Our question is simple to state: what share of N replaced by C brings the lattice parameter b of ZrN (rock salt) to 3.322 Å, to within 0.005 Å? Calculations with PBE in VASP will tell us. Runs are available at 0, 33.3, 66.7 and 100 % and at no other settings.

The first run, at 0 %, gives 3.251 Å. The value from the first run, made at the end of the range, is too low. The remaining settings all lie on one side, so 66.7 % comes next. It yields 3.308 Å. Since the last step helped but fell short, the next run is at 100 %, further along. It gives 3.331 Å. No setting reaches the target within the tolerance. The target of 3.322 Å lies between the results for the neighbouring settings 66.7 % and 100 %, but neither result is close enough. The closest is 100 %, with 3.331 Å. A straight line between the two results reaches the target at about 87 %.